The candidates are 9 films with (001) faces. The goal is an ionisation energy of 5.93 eV, within 0.10 eV. Each candidate is calculated separately with HSE06 in VASP. The crystal structures were relaxed beforehand with PBE. Each candidate has a band gap from earlier calculations. These values are collected in the following table.

```
candidate      crystal structure                    film  band gap (eV)
RbBH4(001)                 F-43m                  17.4 Å            6.7
CdSbS2Cl(001)               Pnma                  12.8 Å            1.6
TiO2(001)                   C2/m                  19.0 Å            4.0
PtSnSe(001)                P2_13                  12.7 Å            0.9
Rb2KF3(001)                    –  8 Å, Rb at the surface            6.1
GaN(001)               rock salt                   8.5 Å            1.3
TiGe2O6(001)                  C2                   5.9 Å            4.4
ZnWO4(001)                  P2/c                   5.0 Å            5.5
PbTe(001)              rock salt                  19.7 Å            1.5
```

The choice of candidates is guided by earlier results for films with (001) faces. In these, the ionisation energy is mostly higher when the band gap is larger. The search begins with PtSnSe(001), which gives an ionisation energy of 5.49 eV. The value is too low. PbTe(001) is calculated next, because its band gap of 1.5 eV is larger. The result is 5.05 eV. PbTe(001) breaks the expected tendency. Its result is further from the target than before. The band gap is therefore not the only factor. Since the value is too low, the next crystal needs a larger band gap. CdSbS2Cl(001) has a band gap of 1.6 eV. Its calculated value is 5.98 eV. Its result matches the target of 5.93 eV within the tolerance. This crystal is the one sought.